This section seeks the strain along [001] under uniaxial stress at which Cu5Pt (Cmmm) attains a density of 11.733 g/cm³, to within 0.004 g/cm³, using PBEsol as implemented in GPAW 26.7.0. Calculations are available only at -2, -1, 0, +1 and +2 %, so the answer can be given only in terms of these settings.

At 0 %, the initial run produces 11.712 g/cm³. The present value is too low. Given that stretching a crystal usually lowers its density, the appropriate step is towards -1 %, and the run at that setting returned 11.732 g/cm³. No further calculation is required, as this result already lies within the tolerance.